## Finding the pressure that gives ZnPt (P4/mmm) a chosen linear thermal expansion coefficient at 300 K

At which pressure does the linear thermal expansion coefficient at 300 K of ZnPt (P4/mmm) reach 10.9 ×10⁻⁶/K, within 0.1 ×10⁻⁶/K? This section answers the question with PBEsol calculations in VASP. The runs can only be made at the following settings: 0, 2.5, 5 and 7.5 GPa.

As a starting point, we take 5 GPa. The result is 9.5 ×10⁻⁶/K. We are below the target, but one run cannot tell us the direction. A second run at 0 GPa gives 10.9 ×10⁻⁶/K. This meets the tolerance, and the search finishes.